This memo tracks a search on WAsI (P-6m2). The pressure is varied until the lattice parameter a is 3.328 Å within 0.002 Å. All runs use PBE+D3(BJ) in VASP 6.6.1. The run grid is fixed at 0, 1, 2 and 4 GPa. Points between these settings cannot be run.

Run 1 at 0 GPa gives 3.353 Å.
It is known that pressure usually shortens the lattice parameters. The value is too high, so 2 GPa is the next setting. It gives 3.327 Å.
The target was 3.328 Å. This result is within the tolerance, so the search stops.
An exact 3.328 Å would fall near 1.92 GPa, interpolated between runs.